Screening crystals of space group P-43m for a given Young's modulus

The question was which of these 11 crystals of space group P-43m reaches a Young's modulus of 92 GPa, give or take 6 GPa. I worked through them one by one with PBEsol in GPAW 26.7.0.

Here is the volume per atom for each candidate, taken from earlier calculations:

| candidate | volume per atom (Å³) |
|---|---|
| Hf4Ni4GeSn3 | 17.84 |
| Y3ScNi4Bi4 | 21.17 |
| Zn3CdS4 | 20.48 |
| Al4Sb3P | 26.70 |
| AlIn3P4 | 23.96 |
| Lu3YPt4Sb4 | 22.54 |
| In4Sb3P | 31.82 |
| Si3SnC4 | 11.59 |
| ZnCd3Te4 | 32.25 |
| Zn3HgTe4 | 29.31 |
| Zn3CdSe4 | 23.68 |

I chose with one rule in mind: for crystals of space group P-43m, earlier results show the volume per atom and the Young's modulus mostly move in opposite directions, so a larger volume per atom points to a lower Young's modulus. The first crystal I calculated was In4Sb3P, which gave 59 GPa. Too low. Next I took Zn3HgTe4, whose volume per atom is smaller (29.31 Å³), and got 55 GPa. This didn't follow the rule: Zn3HgTe4 took me further from the target. Evidently volume per atom doesn't decide everything, so I continued. As the last result was too low, the search moved to a smaller volume per atom and took Al4Sb3P (26.70 Å³), giving 82 GPa. Following a straight line through the last two results, the target lies at a volume per atom of about 25.73 Å³. The nearest crystal left is AlIn3P4 (23.96 Å³), and its result was 91 GPa. So this one fits, and I did not need to look further.